Using r2SCAN in the unnamed code, we look for the pressure at which the birefringence of YAgO2 (P6_3/mmc) comes to -0.072, with a tolerance of 0.003. Only the settings 0, 4, 8 and 16 GPa are open to us for calculations.

At 0 GPa, our first run yields -0.058. I start at one end of the range, and the result is too high. This leaves settings on one side only. With 8 GPa, the value becomes -0.086. A straight line through the last two runs reaches the target at about 4.0 GPa. The nearest available setting is 4 GPa, which gives -0.073. Since the value is within the tolerance, the search ends.